We have 12 crystals that contain nitrogen. We want one whose density is 7.3 g/cm³, give or take 0.2 g/cm³. The density comes from rev-vdW-DF2 calculations in VASP, one crystal after another.

The mean atomic mass is already known for each candidate. The table lists it.

| candidate | structure | mean atomic mass (u) |
|---|---|---|
| Si3Ge3N8 | R-3m | 29.59 |
| Sn6N | P-31c | 103.75 |
| AlAuIN | R3m | 91.21 |
| ScAlIn2N4 | R3m | 44.70 |
| PN2Cl | P3m1 | 23.61 |
| AlH2N | P3m1 | 10.75 |
| ZrNbN2 | P4/mmm | 53.04 |
| CuN2 | fluorite | 30.52 |
| InB5P3N3 | P-6m2 | 25.32 |
| Ga8As3N5 | P3m1 | 53.29 |
| CoNiN2Cl2 | Amm2 | 36.09 |
| GaB3P2N2 | Pmm2 | 24.01 |

In crystals that contain nitrogen, mean atomic mass and density mostly rise together: a higher mean atomic mass goes with a higher density. Earlier results show this, and we use it here. First candidate: PN2Cl. Result: 3.5 g/cm³. Below the target. Next candidate: AlAuIN, with a higher mean atomic mass of 91.21 u. Result: 7.4 g/cm³. This crystal meets the target of 7.3 g/cm³. The search ends after two runs.